We're looking among 9 crystals that contain hydrogen for one with a band gap of 1.51 eV, give or take 0.06 eV. Each candidate is calculated with r2SCAN in VASP 6.6.1, one after the other.

Each candidate's formation energy is already known from earlier calculations, and the table shows them.

| candidate | structure | formation energy (eV/atom) |
|---|---|---|
| ZnAg2SiH8 | P3m1 | 0.3782 |
| GaHO2 | R-3m | -0.7774 |
| Li3AgPd2H4 | Amm2 | -0.3431 |
| RbAuH2S2 | Pm | -0.4268 |
| KPTeH2O3 | Cm | -1.5011 |
| SnP2H5CI3 | Amm2 | -0.0198 |
| In2H2C | I-4m2 | 0.6455 |
| ZnAg2SnH8 | P3m1 | 0.4797 |
| ZrH | P4_2/mmc | -0.4959 |

For crystals that contain hydrogen, the formation energy and the band gap have mostly moved in opposite directions in earlier results: a higher formation energy, a smaller band gap. That tells us where to look next.

1. So we try KPTeH2O3 first, and the band gap is 3.54 eV.
2. We're over the target, so the next candidate should have a higher formation energy. Li3AgPd2H4 has -0.3431 eV/atom, and it comes out at 0.00 eV.
3. Fitting a straight line through the last two results gives a formation energy near -0.8370 eV/atom. We pick GaHO2, at -0.7774 eV/atom, the nearest one left, and get 1.52 eV.

So this crystal is the match, and the search ends after three runs.